**Finding the right biaxial strain in its plane for a chosen ionisation energy in GeS (single layer)**

The task is to find the biaxial strain in its plane at which GeS (single layer) has an ionisation energy of 5.31 eV, within 0.01 eV, using r2SCAN calculations in GPAW. Runs are possible at -2.4, -1.2, 0, +1.2 and +2.4 %, and at no other settings.

To begin with, a calculation at 0 % yields 5.34 eV. With the value too high and no direction yet known, the next calculation goes to +2.4 %. It returns 5.39 eV.

Drawing a straight line through the last two results points to roughly -1.4 %. The closest setting on offer, -1.2 %, yields 5.31 eV. That meets the target: at -1.2 %, the value is 5.31 eV, after three runs in all.

The table below lists every run described above, in the order in which it was made.

```
strain (%)  ionisation energy (eV)
0                             5.34
2.4                           5.39
-1.2                          5.31
```